The aim is to find the biaxial strain in the (001) plane at which HfTi2TaO8 (Pmmm) has a maximum atomic spin moment of 0.38 μB (tolerance 0.01 μB). Calculations were run with PBEsol in VASP. The available settings are limited to -1, -0.5, 0, +0.5 and +1 %.

The first run, at 0 %, gives 0.34 μB. The value is below the target. With only one point the direction is unclear, so +0.5 % is tried next, giving 0.36 μB. Drawing a straight line through the last two results puts the target near +1.00 %. At +1 %, the nearest setting available, the value is 0.38 μB. The result falls within the tolerance, which completes the search.

All of the runs described above are given in the following table, in the order in which they were made.

```
strain (%)  max. spin moment of an atom (μB)
0                                       0.34
0.5                                     0.36
1                                       0.38
```